## Adjusting the strain along [001] under uniaxial stress until Pt6WMo2 (C2/m) has the wanted density

For Pt6WMo2 (C2/m), I look for the strain along [001] under uniaxial stress at which the density comes to 19.219 g/cm³, within 0.010 g/cm³, using PBEsol in VASP 6.6.1. Keep in mind that the setup allows -2.4, -1.6, -0.8 and 0 % and nothing else.

I start at 0 % and get 19.148 g/cm³.

At this point the result is too low, and stretching a crystal usually lowers its density. That points to -0.8 %, and the run there gives 19.222 g/cm³.

This lies within the tolerance, so I stop the search.

Interpolating between the results, I estimate exactly 19.219 g/cm³ at about -0.768 %.